# ZnS (zinc blende): the thickness of a film with (110) faces required for a prescribed surface energy

To determine at which thickness of a film with (110) faces the surface energy of ZnS (zinc blende) comes to 0.314 J/m² (within 0.005 J/m²), we performed a series of PBE calculations with the unnamed code. Runs can be carried out only at 3.9, 7.7, 11.6 and 15.4 Å, with no intermediate settings.

Starting at 11.6 Å, we obtain 0.415 J/m². The result lies above the target. Because the direction of change is not yet known, a second run at 3.9 Å was performed, which gives 0.315 J/m². This value is within the tolerance, so the search ends after two runs.